The aim here is to find the biaxial strain in the (001) plane that gives SiGe (zinc blende) a volume per atom of 21.631 Å³, within 0.030 Å³. All runs use Tersoff, in LAMMPS 22 Jul 2025. Runs are available only at -0.75, 0, +0.75 and +1.5 %.

The search starts at 0 %. This gives 21.272 Å³. The result so far is too low. Since stretching a crystal usually gives it more volume, the next setting is +0.75 %. It gives 21.461 Å³. A straight line through the last two points crosses the target at about +1.42 %. The run at +1.5 %, the nearest setting, gives 21.648 Å³. This is within the tolerance. The search ends here.